Calculations with PBEsol in SIESTA 5.4.2 tell us at which pressure the lattice parameter c of NaScO2 (I4_1/amd) equals 9.1446 Å within 0.0090 Å. Only the settings 0, 1.5, 3, 4.5 and 6 GPa are available for a run, and the search stays within them.

The search begins at 0 GPa, which gives 9.3226 Å.

At this point the value is too high. The next run uses 1.5 GPa, because pressure usually shortens the lattice parameters, and it gives 9.2672 Å.

A straight line through the last two runs reaches the target at about 4.8 GPa. The nearest available setting is 4.5 GPa, and it gives 9.1661 Å.

We continue in the same direction to 6 GPa, since the last step did not go far enough. The result is 9.1204 Å.

Neither 4.5 GPa nor 6 GPa reaches the target within the tolerance, although their results lie on either side of 9.1446 Å, and no setting exists between them. The search therefore reports 4.5 GPa, the closer of the two, with 9.1661 Å. Connecting the two results by a straight line gives about 5.2 GPa for the target.